We want to find the biaxial strain in the (110) plane at which the band gap of BaSrHf2O6 (P4/mmm) reaches 6.076 eV, within 0.005 eV. To answer this, we run PBE0@PBE calculations in GPAW. Before these calculations, the structures were relaxed with a different method, PBEsol. Only the following settings can be computed: -1.6, -0.8, 0, +0.8 and +1.6 %.

A first run at 0 % gives a value of 6.162 eV.
The result exceeds the target, and we do not yet know which way to go. So we try -1.6 %, where the value is 6.181 eV.
That step moved us away from the target. The next run is therefore at +1.6 %, on the other side, and gives 6.074 eV.
This is within the tolerance, so the search ends here.
Between the runs, a value of exactly 6.076 eV would be expected at roughly +1.564 %.

For reference, here are all of these runs again, in the order in which they were made.

| strain (%) | band gap (eV) |
|---|---|
| 0 | 6.162 |
| -1.6 | 6.181 |
| 1.6 | 6.074 |